Selection among crystals that contain hydrogen by density

Which of 9 crystals that contain hydrogen has a density of 4.5 g/cm³, within 0.4 g/cm³, is determined by calculating the density of one candidate at a time with r2SCAN in VASP 6.6.1.

The table below gives the known mean atomic mass of every candidate.

| candidate | structure | mean atomic mass (u) |
|---|---|---|
| LaH3O3 | P6_3/m | 27.13 |
| BeH2O2 | P2_12_12_1 | 8.61 |
| LiH | rock salt | 3.97 |
| CsH | zinc blende | 66.96 |
| KH3F4 | R-3c | 14.76 |
| Ta2H | C2/m | 120.97 |
| YWH2 | R-3m | 68.69 |
| Li3HS | Pm-3m | 10.78 |
| LiH | zinc blende | 3.97 |

The selection relies on a trend seen in earlier results for crystals that contain hydrogen: a higher mean atomic mass mostly accompanies a higher density.

The first candidate is BeH2O2, with a calculated density of 2.0 g/cm³. With the value too low, the next choice is LaH3O3, whose mean atomic mass of 27.13 u is higher. The calculation gives 4.4 g/cm³. The result agrees with the target of 4.5 g/cm³ within the tolerance, and this crystal is therefore the one that was sought.